Searching among cadmium-doped crystals for a target change in volume per atom

The question here is which of 15 cadmium-doped crystals has a change in volume per atom of 5.352 %, within 0.200 %. The change in volume per atom is calculated for one candidate at a time with MACE-MPA-0 in MACE. Earlier calculations give the distance to the site's neighbours of each candidate, as listed below.

```
candidate	crystal structure	defect	mean distance to neighbours (Å)
Ga3In4As7	R3m	Cd-doped, cell of 42 atoms	2.693
Li3TlTe3	Pm-3m	Cd-doped, cell of 28 atoms	2.958
Nb3Bi	Pm-3n	Cd-doped, cell of 32 atoms	2.993
Li	R-3m	Cd-doped, cell of 48 atoms	2.993
MgNiH2	P4/mmm	Cd-doped, +1% biaxial strain in the (001) plane, cell of 32 atoms	2.598
ScAl2InO6	R3	Cd-doped, cell of 40 atoms	2.258
La2O3	P-3m1	Cd-doped, cell of 45 atoms	2.704
Al2GaP2N	P3m1	Cd-doped, cell of 24 atoms	2.445
YAl4N5	C2/m	Cd-doped, cell of 60 atoms	2.338
Al3NiPtRh	P4mm	Cd-doped, cell of 24 atoms	2.865
Al4RuMo	Cmmm	Cd-doped, cell of 36 atoms	2.906
ZnS	R3m	Cd-doped, cell of 30 atoms	2.529
LaAgPbSb	P4/nmm	Cd-doped, cell of 32 atoms	3.265
LiRhO2	Fd-3m	Cd-doped, cell of 32 atoms	2.298
TlCu2Te2	I4/mmm	Cd-doped, cell of 25 atoms	2.933
```

Within cadmium-doped crystals, earlier results show that the change in volume per atom is mostly smaller where the distance to the site's neighbours is larger. This tendency guides the selection.

With Cd-doped Al2GaP2N as the first candidate, the result is 1.819 %. With the value too low, Cd-doped ScAl2InO6 follows, having a smaller distance to the site's neighbours of 2.258 Å. It gives 5.489 %. The tolerance is satisfied, which identifies this crystal as the one the search was looking for.